The aim is a maximum zone-centre phonon frequency without LO shift of 408 cm⁻¹, within 7 cm⁻¹, among 8 crystals that contain indium. Each candidate gets its own PBEsol+D3 calculation in SIESTA. The table below collects the mean nearest-neighbour distance of each candidate, known from previous calculations.

| candidate | structure | mean nearest-neighbour distance (Å) |
|---|---|---|
| LiInS2 | R-3m | 2.6255 |
| InCuO2 | R-3m | 1.9187 |
| In2AsN | P-4m2 | 2.3305 |
| InP | zinc blende | 2.5468 |
| InAlSb2 | R3m | 2.7024 |
| GaIn3Sb2As2 | P-4m2 | 2.6553 |
| InSe | R3m | 2.6570 |
| MgGaInSe4 | R3m | 2.5334 |

Among crystals that contain indium, a larger mean nearest-neighbour distance has mostly gone with a lower maximum zone-centre phonon frequency without LO shift in earlier results, so the choice is made with that in mind. A first calculation on MgGaInSe4 returns 322 cm⁻¹. Below target, so the next pick is In2AsN, whose mean nearest-neighbour distance, 2.3305 Å, is smaller. Result: 406 cm⁻¹. That matches the target within tolerance, and the search ends with this crystal.